## Searching crystals of space group Cm for a given Young's modulus

To find which of 10 crystals of space group Cm reaches a Young's modulus of 225 GPa (within 8 GPa), I calculated candidates one after the other using SevenNet-0 in SevenNet.

From calculations done before, the mean nearest-neighbour distance of each candidate is as follows:

| candidate | mean nearest-neighbour distance (Å) |
|---|---|
| ZrHfTi2Si8 | 2.54 |
| Al3Ga4InN8 | 1.94 |
| CaMg2CdO4 | 2.05 |
| LuScTa2O8 | 1.98 |
| In2Se2S | 2.57 |
| Si6Ge3Sn2C | 2.29 |
| Cs3Mg3BrCl8 | 2.77 |
| Zr2HfNb2N5 | 2.21 |
| Mg3Sc2Al3InO12 | 1.95 |
| Zn4CdO5 | 2.02 |

For crystals of space group Cm, previous results suggest that the mean nearest-neighbour distance and the Young's modulus mostly move in opposite directions. Candidates with a larger mean nearest-neighbour distance should therefore have a lower Young's modulus, and I chose on that basis. The first candidate was Si6Ge3Sn2C, and its Young's modulus came out as 62 GPa. That is too low, so the next candidate needed a smaller mean nearest-neighbour distance: Al3Ga4InN8, with 1.94 Å. It gave 230 GPa. That matches the target of 225 GPa, so the search among the crystals ended here after two runs.